Which biaxial strain in the (001) plane brings the density of Ti2N (I4_1/amd) to 4.979 g/cm³? We accept anything within 0.009 g/cm³. To find out, we run PBEsol in VASP 6.6.1. The catch is that runs exist for -2.4, -1.6, -0.8 and 0 % and for nothing in between.

We start at 0 %. The result is 4.923 g/cm³.

The value came out too low. What we know is that stretching a crystal usually lowers its density. So −0.8 % is the sensible next step. It gives 4.979 g/cm³.

This meets the target 4.979 g/cm³ within the tolerance. No more runs are needed.